This section records a search for the strain along [11-20] under uniaxial stress that brings the Fermi velocity of TaS2 (CdI2 type) to 5.19 ×10⁵ m/s, with a tolerance of 0.02 ×10⁵ m/s. All runs use rev-vdW-DF2 in VASP 6.6.1. Calculations are available only at the following settings: -2, -1, 0, +1 and +2 %.

The first run, at 0 %, gives 5.33 ×10⁵ m/s.

That exceeds the target, but one point alone does not indicate which way to go. A second run at +1 % gives 5.19 ×10⁵ m/s. This is within the tolerance, and the search ends after two runs.